# Tuning the lattice parameter b of TaNbO5 (C2/m) through the pressure

Which pressure puts the lattice parameter b of TaNbO5 (C2/m) at 7.64 Å, allowing 0.01 Å either way? Runs with PBEsol in the unnamed code provide the answer. The calculations could be run only at 0, 1.5, 3 and 6 GPa.

The first run, at 0 GPa, gives 7.71 Å.

The value stands too high at this point. Because pressure usually shortens the lattice parameters, the right move is clear. The search goes to 3 GPa. There it finds 7.68 Å.

A straight line through the last two runs reaches the target at about 7.0 GPa. The nearest available setting is 6 GPa, which gives 7.64 Å.

The value falls within the tolerance. With three runs, the search is complete.